**Selection of a crystal with a chosen maximum atomic spin moment from crystals of space group P4/mmm that contain palladium**

The goal is a crystal with a maximum atomic spin moment of 2.75 μB, within 0.04 μB, from among 12 crystals of space group P4/mmm that contain palladium. Each candidate is computed separately using PBEsol in FLEUR MaX-R8.1. Prior to the calculations, each structure was relaxed using PBE.

The table lists the density of states near the Fermi level of each candidate, taken from earlier calculations.

```json
[
  {"candidate": "Fe5Co4Pd", "DOS within 0.2 eV of the Fermi level (states/eV per atom)": 0.70},
  {"candidate": "Fe2PdIr", "DOS within 0.2 eV of the Fermi level (states/eV per atom)": 1.13},
  {"candidate": "Fe3Co2Pd", "DOS within 0.2 eV of the Fermi level (states/eV per atom)": 0.69},
  {"candidate": "Fe2PdRh", "DOS within 0.2 eV of the Fermi level (states/eV per atom)": 1.08},
  {"candidate": "NiPd", "DOS within 0.2 eV of the Fermi level (states/eV per atom)": 1.70},
  {"candidate": "FePd", "DOS within 0.2 eV of the Fermi level (states/eV per atom)": 0.70},
  {"candidate": "Mn2ZnPd", "DOS within 0.2 eV of the Fermi level (states/eV per atom)": 0.63},
  {"candidate": "Fe2Co2NiPd", "DOS within 0.2 eV of the Fermi level (states/eV per atom)": 0.92},
  {"candidate": "FeAuPd6", "DOS within 0.2 eV of the Fermi level (states/eV per atom)": 1.00},
  {"candidate": "Fe2PdPt", "DOS within 0.2 eV of the Fermi level (states/eV per atom)": 0.66},
  {"candidate": "MnFePd6", "DOS within 0.2 eV of the Fermi level (states/eV per atom)": 0.76},
  {"candidate": "Fe2CoPd", "DOS within 0.2 eV of the Fermi level (states/eV per atom)": 0.71}
]
```

The choice is guided by earlier results for crystals of space group P4/mmm that contain palladium. In these, a higher density of states near the Fermi level mostly accompanies a smaller maximum atomic spin moment.

Starting with NiPd, the result is 0.80 μB. The value lies below the target. Next comes Fe2Co2NiPd, which has a lower density of states near the Fermi level, namely 0.92 states/eV per atom, and gives 2.76 μB. Fe2Co2NiPd meets the target with 2.76 μB.